The search looks for the thickness of a film with (11-20) faces that brings the band gap of Zn4TeS3 (P3m1) to 2.872 eV within 0.060 eV, using PBEsol calculations in Quantum ESPRESSO. The available settings are 3.9, 5.9, 7.8 and 9.8 Å. Runs at other settings are not possible.

Run 1 at 9.8 Å: 1.678 eV. The first run was made at an end of the range, and its value falls short of the target. This leaves settings on one side only, and 7.8 Å, run next, gives 2.006 eV.

Continuing in the same direction to 5.9 Å gives 2.178 eV. Not far enough yet. The run at 3.9 Å, further in the same direction, gives 2.904 eV. This meets the target 2.872 eV within the tolerance. The search ends here, after four runs.